### The biaxial strain in the (0001) plane at which Mo2TeSe3 (P3m1) reaches a given volume per atom

Let us ask at what biaxial strain in the (0001) plane the volume per atom of Mo2TeSe3 (P3m1) equals 20.914 Å³, allowing a tolerance of 0.050 Å³. The answer comes from calculations with PBE+D3(BJ), made in GPAW. For this question the available settings are -1.6, -0.8, 0, +0.8 and +1.6 %, and the answer must be drawn from among them.

The search starts at 0 %, where the calculation gives 20.673 Å³. The value so far is too low. Since stretching a crystal usually gives it more volume, the next setting lies on the side that corrects this, and it is +1.6 %. It gives 21.198 Å³. Drawing a straight line through the last two results, we expect the target at about +0.73 %. The closest setting we can use is +0.8 %. It gives 20.935 Å³. This is close enough to the target, and no further run is needed.